**Finding the strain along [1-100] under uniaxial stress that gives MgZn3SnO6 (R3m) a target transverse strain**

The target is a transverse strain of 0.44 % for MgZn3SnO6 (R3m), with a tolerance of 0.04 %, and the setting to be varied is the strain along [1-100] under uniaxial stress. The calculations are done with SevenNet-l3i5 in SevenNet 0.13.0. The calculations are possible at the settings -1, -0.5, +0.5 and +1 % and at no others.

At +1 %, the first run gives a value of -0.41 %.

So far the value is too low. Since a crystal that is stretched in one direction usually shrinks across it, the next setting should lie on the side that corrects this, and -0.5 % was chosen. It gave 0.20 %.

The last two runs define a straight line that crosses the target at about -1.09 %. Of the available settings, -1 % is closest, and it yields 0.41 %.

This is within the tolerance, and the search ends here after three runs.

The runs discussed so far are summarised in the table below, which keeps the order in which they were performed.

```
strain (%)  transverse strain (%)
1                           -0.41
-0.5                         0.20
-1                           0.41
```